This search goes through 10 crystals that contain boron for a band gap of 2.45 eV, within 0.20 eV. G0W0@PBE calculations in VASP treat one candidate at a time. The crystal structures were relaxed beforehand with rVV10. For every candidate the mean atomic mass is known in advance:

| candidate | mean atomic mass (u) |
|---|---|
| AlBN2 (Amm2) | 16.5 |
| AlB2PN2 (Cm) | 17.9 |
| BN (wurtzite) | 12.4 |
| GaB2PN2 (Cm) | 25.1 |
| BN (rock salt) | 12.4 |
| BN (R3m) | 12.4 |
| BP (zinc blende) | 20.9 |
| AlB2AsN2 (Cm) | 25.3 |
| BN (P6_3/mmc) | 12.4 |
| BN (Fmm2) | 12.4 |

The choice is guided by earlier results for crystals that contain boron: where the mean atomic mass is higher, the band gap is mostly smaller.

For BN (R3m), the first candidate, the band gap comes out as 5.75 eV. That is too high, so the next candidate has a higher mean atomic mass: BP, at 20.9 u. It gives 1.98 eV. Since the value is too low, AlB2PN2 is tried next for its lower mean atomic mass of 17.9 u. It gives 2.40 eV. This crystal meets the target of 2.45 eV, and the search ends after three runs.